Searching crystals with the cubic perovskite structure for a wanted longitudinal speed of sound

We search 12 crystals with the cubic perovskite structure for a longitudinal speed of sound of 4.9 km/s, within 0.2 km/s, using PET-OMat-S calculations in UPET 0.3.1, one candidate after another. The table below lists the volume per atom of every candidate, taken from earlier calculations.

| candidate | volume per atom (Å³) |
|---|---|
| SrNbO3 | 13.7 |
| NaTaO3 | 12.6 |
| TlBiO3 | 16.2 |
| CsCaF3 | 19.2 |
| SrMoO3 | 13.4 |
| CsSrI3 | 54.4 |
| BaCrO3 | 12.6 |
| SnPbO3 | 14.1 |
| CsSnBr3 | 41.1 |
| BaRuO3 | 13.3 |
| CsMgF3 | 15.4 |
| SrCuH3 | 10.7 |

For crystals with the cubic perovskite structure, the volume per atom and the longitudinal speed of sound mostly move in opposite directions in earlier results, with a larger volume per atom going with a lower longitudinal speed of sound. The choice below follows this. The first candidate is SrMoO3, with a longitudinal speed of sound of 6.2 km/s. With the value above the target, CsCaF3 is chosen for its larger volume per atom of 19.2 Å³. It yields 4.6 km/s. Taking a straight line through the last two points, the target falls at a volume per atom of about 18.1 Å³. Nearest among the rest is TlBiO3 at 16.2 Å³, giving 4.1 km/s. For TlBiO3, the value moved the wrong way. The volume per atom alone does not decide the outcome, so we keep going. With the value below the target, SrNbO3 is chosen for its smaller volume per atom of 13.7 Å³. It yields 6.9 km/s. That is too high, so the next candidate should have a larger volume per atom: CsMgF3, with 15.4 Å³. It gives 4.9 km/s. The search among the candidates therefore ends with this crystal, whose result lies within the tolerance.